# Screening sheets that contain selenium for a target electron affinity

Among 11 sheets that contain selenium, we look for one with an electron affinity of 4.0 eV, within 0.1 eV. The electron affinity is calculated with r2SCAN+D3(BJ) in GPAW 26.7.0 for one candidate after another. The atomic positions and cell shapes come from an earlier relaxation with PBE+D3(BJ). Below is the band gap of each candidate, taken from earlier calculations.

| candidate | form | band gap (eV) |
|---|---|---|
| GeSnSe4 | 3 layers | 0.2 |
| GaSe | turned 180°, Se over Se | 2.2 |
| Sb2Se3 | turned 180°, Se over a deeper Se | 0.5 |
| BiSbTeSe2 | turned 180°, Se over Sb | 0.8 |
| Bi2Se3 | 2 layers | 0.7 |
| Bi2Te2Se | 3 layers | 0.5 |
| InSe | single layer | 2.0 |
| GeSn2Se6 | single layer | 0.6 |
| GeSnSe2S2 | single layer | 0.5 |
| SnSe2 | 2 layers | 0.9 |
| Al2SeS | 3 layers | 1.8 |

For sheets that contain selenium, earlier results suggest that band gap and electron affinity mostly move in opposite directions. A candidate with a larger band gap is therefore likely to have a smaller electron affinity, and we choose accordingly. We begin with Bi2Se3, for which the calculation gives 5.0 eV. The value lies above the target. Moving to a larger band gap, we calculate Al2SeS, whose band gap is 1.8 eV, and get 4.1 eV. This is the crystal we were looking for, and the search ends here after two runs.